# Determination of the biaxial strain in the (0001) plane required for a target mean nearest-neighbour distance in BiSbTeSe2 (R3m)

Calculations at the PBE+D3(BJ) level with GPAW 26.7.0 were used to find the biaxial strain in the (0001) plane for which the mean nearest-neighbour distance of BiSbTeSe2 (R3m) equals 2.8941 Å to within 0.0020 Å. The search is limited to the values -1.2, 0, +1.2 and +2.4 %, at which calculations can be performed.

At 0 %, a value of 2.9034 Å was obtained. The value obtained so far was too high. Since stretching a crystal usually moves its atoms apart, the search moved to -1.2 %, which gave 2.8927 Å. This is within the tolerance, and the search was therefore ended.